## A worked search: formation energy across crystals of space group Cm that contain iridium

Which of 10 crystals of space group Cm that contain iridium has a formation energy of −0.49 eV/atom, to within 0.02 eV/atom? We calculate the formation energy for one candidate at a time, using PBEsol in VASP.

Before we begin, it helps to look at the mean nearest-neighbour distance of each candidate, known from earlier calculations.

| candidate | mean nearest-neighbour distance (Å) |
|---|---|
| Al5Ni2Cu2Ir | 2.444 |
| Pt3IrSi4 | 2.409 |
| CoPt6IrSi8 | 2.376 |
| Co2RhIr | 2.517 |
| Al4Ni4CuIr | 2.449 |
| Ir8Si7Ge | 2.411 |
| Ir4SiGe3 | 2.438 |
| Al5CoIr | 2.517 |
| Co2Ni4PtIrSi8 | 2.293 |
| NiPdPt2Ir4Si8 | 2.389 |

A helpful pattern from earlier results on crystals of space group Cm that contain iridium is that a larger mean nearest-neighbour distance usually comes with a higher formation energy. We follow it when choosing.

The search starts with CoPt6IrSi8, for which we obtain −0.75 eV/atom.

We are below the target, so we go to Al5Ni2Cu2Ir, whose mean nearest-neighbour distance is larger at 2.444 Å. This gives −0.50 eV/atom.

That is close enough to the target of −0.49 eV/atom, so the search ends with this crystal.